**Screening crystals that contain copper for a target volume per atom**

The question is which of 11 crystals that contain copper has a volume per atom of 17.95 Å³, within 0.30 Å³. The volume per atom is calculated for one candidate at a time with SevenNet-l3i5 in SevenNet 0.13.0.

Each candidate's mean atomic mass, known beforehand, appears in the table below.

| candidate | structure | mean atomic mass (u) |
|---|---|---|
| TbCuAs2 | P4/nmm | 93.1 |
| KCuMoN2 | P-4m2 | 45.3 |
| Al2Co3Cu3 | R-3m | 52.7 |
| NiCu2 | C2/m | 61.9 |
| CoNiCu4 | R-3m | 62.0 |
| AlCuAg2 | Pmm2 | 76.6 |
| Cu3AuSn4 | P2/m | 107.8 |
| InCu7Ag2Sn2 | P3m1 | 84.4 |
| CoCu3 | Pmmm | 62.4 |
| Ni2CuSn3 | R-3c | 89.5 |
| Mg4GaCuO6 | P2/m | 27.2 |

Among crystals that contain copper, a higher mean atomic mass has mostly gone with a larger volume per atom in earlier results. The choice of candidates follows this trend.

The search opens with Mg4GaCuO6, which gives 9.90 Å³. The value lies below the target, so the search turns to a higher mean atomic mass and takes InCu7Ag2Sn2, at 84.4 u. This gives 15.58 Å³. Too low. Next comes Cu3AuSn4, whose mean atomic mass is higher, at 107.8 u, and its result is 20.42 Å³. Drawing a straight line through the two latest results gives a mean atomic mass of about 95.9 u. Among the remaining crystals, TbCuAs2 (93.1 u) is nearest, with a result of 18.96 Å³. This is too high, so a crystal with a lower mean atomic mass is next: Ni2CuSn3, with 89.5 u. It gives 17.89 Å³. This crystal is the one the search was looking for, found after five runs.